Screening crystals of space group I4/mmm by density

We want a crystal among 12 crystals of space group I4/mmm whose density is 5.7 g/cm³ to within 0.3 g/cm³. Each candidate is calculated separately with PBEsol in the unnamed plane-wave code.

The candidates and their known mean atomic masses:

```
candidate,mean atomic mass (u)
W3Si4,94.8
Cu2Ir,106.4
TaAu2,191.6
NbRu2N3,56.2
SrVAs2,72.1
Nb2CuRu,87.6
Rh8Mo,102.1
DyMn2Si2,65.7
ZrTi2C3,37.2
BaCu2As2,82.9
AlCd2Cu5,71.2
LaScSb,101.9
```

Among crystals of space group I4/mmm, a higher mean atomic mass has mostly gone with a higher density in earlier results, and the search uses this.

We begin with NbRu2N3. Its density comes out as 9.4 g/cm³. Since the value exceeds the target, we pick ZrTi2C3, with a lower mean atomic mass of 37.2 u. Its result is 5.6 g/cm³. This crystal is the one that was looked for, so the search ends after two runs.